This section asks one question. What strain along [001] under uniaxial stress gives Ge (diamond) a mean nearest-neighbour distance of 2.490 Å, within 0.001 Å? Runs with PBE in CP2K settle it. The calculations can be done at -2, -1, 0, +1 and +2 % only.

The search begins at 0 %, with a result of 2.498 Å. A value that is too high calls for a change of setting. Since stretching a crystal usually moves its atoms apart, the change went toward -1 %. This gave 2.494 Å. A straight line through the last two runs reaches the target at about -2.0 %. The nearest available setting is -2 %. It gives 2.491 Å. This is within the tolerance, and the search ends.